Our target is an effective electron mass of 0.177 mₑ, within 0.020 mₑ, among 10 crystals that contain indium. Candidates are calculated one at a time with PBE in GPAW 26.7.0.

Each candidate's band gap is already available from earlier calculations, and we list these values here.

```
candidate     structure  band gap (eV)
Al2Ga3InAs6          C2           0.53
ScInO3             P2/m           1.43
In2Ag4BrCl5        P3m1           1.46
YAl2InN4          P-42m           1.29
YSc2AlIn2N6          C2           1.61
ScInCu2O4         P-31m           1.23
NaMn2InTe4        I-42m           1.08
ZnIn4HgS8         F-43m           0.72
Al2GaIn2As4P         Cm           0.53
AlGaIn2S6            Cm           1.10
```

Among crystals that contain indium, a larger band gap has mostly gone together with a larger effective electron mass in earlier results. This trend guides which candidate we try next.

1. Calculating YAl2InN4 first, we find an effective electron mass of 0.217 mₑ.
2. Since the value is too high, the next candidate should have a smaller band gap. We chose ScInCu2O4, with 1.23 eV, and found 0.633 mₑ.
3. ScInCu2O4 does not follow the rule of thumb: its result lies further from the target, so the band gap is not the whole story. The search continues. To bring the result down, we pick a crystal with a smaller band gap, namely Al2Ga3InAs6 (0.53 eV), and obtain 0.037 mₑ.
4. The last two results, joined by a straight line, suggest a band gap of about 0.69 eV. Among the remaining crystals, ZnIn4HgS8 with 0.72 eV is closest. Its result is 0.084 mₑ.
5. Following a straight line through the previous two results, the target lies at a band gap of about 1.10 eV. We therefore take AlGaIn2S6, whose band gap of 1.10 eV is closest among the rest, and obtain 0.169 mₑ.

The result falls within the tolerance, so this is the crystal the search was after.